# Setting the volume per atom of Zr5CdPb3 (P6_3/mcm) through the choice of biaxial strain in the (0001) plane

For Zr5CdPb3 (P6_3/mcm), the biaxial strain in the (0001) plane giving a volume per atom of 22.295 Å³ within 0.030 Å³ is located with PBEsol calculations in GPAW. Computations were restricted to -1, -0.5, 0, +0.5 and +1 %.

A first run at 0 % gives 21.938 Å³. The result is too low. It is known that stretching a crystal usually gives it more volume, which points to +1 %. The run at +1 % gives 22.274 Å³. The target of 22.295 Å³ is thus met within tolerance, after two runs.